Which of the crystals that contain yttrium reaches the wanted effective hole mass

Task: among 8 crystals that contain yttrium, find one whose effective hole mass is 0.4 mₑ, within 0.1 mₑ. The effective hole mass comes from optB88-vdW calculations in SIESTA 5.4.2, done one at a time. The structures were relaxed with a different method, PBEsol, before these calculations.

The table below gives the band gap of every candidate, taken from earlier calculations.

```
candidate,structure,band gap (eV)
Y2ScGaN4,R-3m,0.6
Y2ScAl2GaN6,C2,1.1
Y3TaO7,Cmcm,3.5
La2YAl3O9,Cmmm,3.3
Y4AlN5,R-3m,0.3
YScGaInN4,R3m,1.0
Y3Ga2InN6,P3m1,1.0
LuYAl2O6,P-3m1,3.7
```

For crystals that contain yttrium, earlier results show that the effective hole mass is mostly larger where the band gap is larger. This helps in choosing which candidate to try.

1. For a start, Y3TaO7 is taken. Its effective hole mass is 1.8 mₑ.
2. That is too high, so the next candidate has a smaller band gap: Y4AlN5, with 0.3 eV. It gives 0.4 mₑ.

That settles it: this is the crystal that was looked for.